Screening crystals of space group I4mm by maximum zone-centre phonon frequency without LO shift

This part of the data set looks for a crystal among 11 crystals of space group I4mm whose maximum zone-centre phonon frequency without LO shift is 653.51 cm⁻¹, to within 20.00 cm⁻¹. Candidates are calculated one after the other with PET-OMat-S in UPET 0.3.1.

For each candidate, the volume per atom is already available from earlier calculations and is collected in the table that follows.

```
candidate,volume per atom (Å³)
FeNiPt,13.0
Ti2TaC2N,10.4
Zr2NbCN2,12.0
LaNi2GeSn,19.3
Al3IrW,14.7
HfTi2C2N,10.9
MoSiGe,14.4
Ge4SnTe3Se2,27.5
Al3CoCu,13.3
Hf4Mo3C3N4,11.3
CoIrRuSi6,14.6
```

For crystals of space group I4mm, earlier results show that the volume per atom and the maximum zone-centre phonon frequency without LO shift mostly move in opposite directions, with a larger volume per atom usually meaning a lower maximum zone-centre phonon frequency without LO shift. This pattern guided which candidates were tried. The first candidate is Al3IrW, which gives 374.44 cm⁻¹. Since the value lies below the target, the search moves to a smaller volume per atom and takes Ti2TaC2N (10.4 Å³), which yields 657.18 cm⁻¹. With this the search ended, since this crystal meets the target of 653.51 cm⁻¹, after two runs in total.